Using PBE in VASP, we calculated the ionisation energy of one candidate at a time, looking among 14 films with (110) faces for a value of 4.015 eV within 0.090 eV. Earlier calculations had given the band gap for every candidate. These values are collected in the following table.

| candidate | crystal structure | film | band gap (eV) |
|---|---|---|---|
| ZnSiP2(110) | I-42d | 17.2 Å | 0.93 |
| Mg2Si(110) | antifluorite | 11.2 Å | 0.25 |
| SnS2(110) | Fd-3m | 7.9 Å | 0.98 |
| InCuTe2(110) | I-42d | 8.9 Å | 0.71 |
| ZrGeTe4(110) | Cmc2_1 | 7.7 Å | 0.42 |
| InAlN2(110) | I-42d | 5.0 Å | 0.64 |
| InAs(110) | – | 9 Å, As at the surface | 0.78 |
| SiC(110) | zinc blende | 18.6 Å, H-capped | 1.60 |
| MgHfN2(110) | I-42d | 5.1 Å | 1.16 |
| Li5Zn7Ag2P7(110) | – | 14 Å, Ag at the surface | 0.57 |
| BP(110) | zinc blende | 16.1 Å | 0.39 |
| Mg2As2O7(110) | C2/m | 10.4 Å | 3.27 |
| YScN2(110) | P4/mmm | 7.1 Å | 0.17 |
| YNbO4(110) | C2/c | 9.6 Å | 3.49 |

The choice was guided by earlier results for films with (110) faces: among them, a larger band gap mostly came with a higher ionisation energy.

1. We began with ZnSiP2(110) and obtained 5.533 eV.
2. Since the last result was too high, a candidate with a smaller band gap was taken. For YScN2(110) (0.17 eV), 3.150 eV was obtained.
3. A straight line through the last two results put the target at a band gap of about 0.45 eV. Of the remaining candidates, ZrGeTe4(110) came nearest, at 0.42 eV, and gave 4.726 eV.
4. Drawing a straight line through the last two results, we estimated that the target lay at a band gap of about 0.31 eV. The closest remaining candidate was Mg2Si(110) (0.25 eV), which gave 3.960 eV.

The value was close enough to 4.015 eV, and the search stopped with this crystal.